For CoSi2 (fluorite), the aim is to find the pressure at which the maximum zone-centre phonon frequency without LO shift comes to 349 cm⁻¹ within 1 cm⁻¹. Calculations with PBEsol, carried out in Quantum ESPRESSO, settle the matter. Runs are possible at no settings other than 0, 1.5, 3 and 4.5 GPa, so the question can be answered only to within the spacing of this set.

At 0 GPa, the starting point, the result is 344 cm⁻¹. The search began at an end of the available settings, where the result proved too low. With every remaining option on the opposite side, the natural next step was 1.5 GPa, and it produced 349 cm⁻¹. The result falls within the tolerance of the target, and the search is complete after two runs.